## Locating the biaxial strain in the (010) plane at which Al3GaCd2S8 (C2) reaches a set minimum direct gap

Using VASP 6.6.1 with PBEsol, we vary the biaxial strain in the (010) plane for Al3GaCd2S8 (C2) until its minimum direct gap comes to 2.39 eV, within 0.02 eV. We can run the calculation at 0, +1.5, +3 and +4.5 %, but not at any other setting.

The search begins at 0 %, which gives 2.59 eV. Run one was made at the edge of the available settings. Its value was too high, which leaves settings on one side only. Setting +1.5 % comes next and gives 2.51 eV.

Right direction, not far enough: we move on to +3 % and obtain 2.39 eV. This is within the tolerance, so the search stops here.